The task is to find the biaxial strain in the (0001) plane that brings the in-plane stress of Al5Sb4As (R3m) to 2.23 GPa, within 0.20 GPa, with PBEsol calculations in VASP. Runs could be performed at -2, -1, +1 and +2 % and at no other settings.

The initial run at -1 % yields -1.23 GPa.

The result is too low, and because more stretching needs more tensile stress, the search moves to +2 %, where the value is 2.23 GPa.

This falls within the tolerance, which concludes the search.